### Screening crystals of space group Immm that contain nitrogen for a target density of states near the Fermi level

Task: among 16 crystals of space group Immm that contain nitrogen, find one with a density of states near the Fermi level of 0.297 states/eV per atom ± 0.010 states/eV per atom. Each candidate is calculated separately with PBE in VASP. The volume per atom of each candidate is known from earlier calculations:

| candidate | volume per atom (Å³) |
|---|---|
| In3P2N | 18.5 |
| ZrTi2V2N5 | 9.8 |
| Ti2NbN3 | 10.0 |
| Nb3CN2 | 11.0 |
| W2MoN3 | 10.3 |
| Ta2CrN3 | 10.3 |
| Zr2MoN3 | 11.5 |
| ZrTi2N3 | 10.5 |
| Hf2NbN3 | 11.4 |
| Hf2MoN3 | 11.2 |
| Nb2VN3 | 10.2 |
| In3As2N | 20.2 |
| Ti3CN2 | 9.8 |
| Nb5C2N3 | 11.0 |
| Zr3CN2 | 12.5 |
| In3Sb2N | 24.1 |

Guide for the choice: in earlier results for crystals of space group Immm that contain nitrogen, the density of states near the Fermi level was mostly lower where the volume per atom was larger. Nb2VN3 comes first and gives 0.590 states/eV per atom. Too high, so next comes a crystal with a larger volume per atom: In3As2N, at 20.2 Å³. It gives 0.263 states/eV per atom. From the last two results, a linear estimate puts the target near a volume per atom of 19.2 Å³. The next candidate is therefore In3P2N, with 18.5 Å³. It gives 0.278 states/eV per atom. Below the target. Next is Zr2MoN3, whose volume per atom is smaller at 11.5 Å³, with a result of 0.425 states/eV per atom. Above the target. Next is Zr3CN2, whose volume per atom is larger at 12.5 Å³, with a result of 0.294 states/eV per atom. It meets the target 0.297 states/eV per atom, and the search ends with this crystal.